Which of 12 point defects in crystals that contain carbon has a change in volume per atom of 2.905 %, within 0.200 %? The change in volume per atom is calculated for one candidate at a time with PBEsol in VASP 6.6.1. From earlier calculations, the distance to the site's neighbours of every candidate is already known:

| candidate | crystal structure | defect | mean distance to neighbours (Å) |
|---|---|---|---|
| Si5GeC4 | Cm | 25% N | 1.92 |
| SiGePbC | P3m1 | 11.1% Sb | 2.55 |
| TaSiC2 | P3m1 | 5.56% As | 2.40 |
| Si3C | P-4m2 | P-doped, +1.2% biaxial strain in the (001) plane, cell of 32 atoms | 2.26 |
| ZrSiC2 | P6_3mc | 25% N | 1.97 |
| Si3SnC4 | P3m1 | 6.25% N | 1.96 |
| Si3Ge2SnC2 | Pm | 12.5% P | 2.38 |
| ZrWC2 | R-3m | Hf-doped, cell of 28 atoms | 2.28 |
| CaC2 | C2/c | P-doped, cell of 24 atoms | 1.62 |
| NbSiC2 | R3m | 25% Al | 2.03 |
| ZrTiCN | P4/mmm | Mo-doped, cell of 32 atoms | 2.28 |
| HfSiC2 | R3m | Al-doped, cell of 48 atoms | 2.07 |

Earlier results for point defects in crystals that contain carbon show that those with a larger distance to the site's neighbours mostly have a larger change in volume per atom. This rule guides the choice of the next candidate. Candidate 1 is NbSiC2 with 25% Al, with a calculated change in volume per atom of 1.835 %. The value is short of the target, so a crystal with a larger distance to the site's neighbours comes next. For P-doped Si3C, with 2.26 Å, the result is -0.763 %. Against the expected tendency, P-doped Si3C moved the result away from the target. The distance to the site's neighbours alone does not determine the outcome. The search goes on. To raise the result, we choose a larger distance to the site's neighbours. The candidate TaSiC2 with 5.56% As (2.40 Å) gives 2.800 %. This crystal meets the target of 2.905 % within the tolerance. The search ends here, after three runs.